### Finding the strain along [100] under uniaxial stress that gives TaNbCN (Cm) a desired volume per atom

This section seeks the strain along [100] under uniaxial stress at which TaNbCN (Cm) attains a volume per atom of 11.362 Å³, to within 0.010 Å³, using PBE as implemented in VASP. Calculations are available only at -2.4, -1.2, 0, +1.2 and +2.4 %, so the answer can be given only in terms of these settings.

Starting at −2.4 %, the first run returns 11.125 Å³. The value obtained so far is too low, and since stretching a crystal usually gives it more volume, the next run was placed at 0 %, which gave 11.239 Å³. A straight line through the last two runs reaches the target at about +2.6 %. The nearest available setting is +2.4 %, which gives 11.363 Å³. At +2.4 %, the calculation gives 11.363 Å³, which is close enough to 11.362 Å³, and the search therefore stops after three runs.